A search among crystals of space group I4/m for a prescribed density of states near the Fermi level

From a pool of 8 crystals of space group I4/m, one candidate at a time is calculated with AM05 in SIESTA 5.4.2, with the goal of finding a density of states near the Fermi level of 0.23 states/eV per atom to within 0.01 states/eV per atom.

Earlier calculations provide the mean nearest-neighbour distance for every candidate, as summarised in the following table.

| candidate | mean nearest-neighbour distance (Å) |
|---|---|
| Sr2HfRuO6 | 2.12 |
| Sr2TiNbO6 | 2.12 |
| Sr2HfTaO6 | 2.15 |
| Mo5As4 | 2.52 |
| Re5As4 | 2.51 |
| Sr2ZrNbO6 | 2.15 |
| Ta5As4 | 2.65 |
| Nb5As4 | 2.66 |

Earlier results for crystals of space group I4/m indicate that those with a larger mean nearest-neighbour distance mostly also have a higher density of states near the Fermi level, and this trend guides the choice of candidates. The search starts with Sr2TiNbO6, yielding 0.20 states/eV per atom. With the value too low, a larger mean nearest-neighbour distance is sought, and Sr2ZrNbO6 (2.15 Å) is selected. It returns 0.23 states/eV per atom. After two runs, Sr2ZrNbO6 is found to give 0.23 states/eV per atom, within tolerance of the target.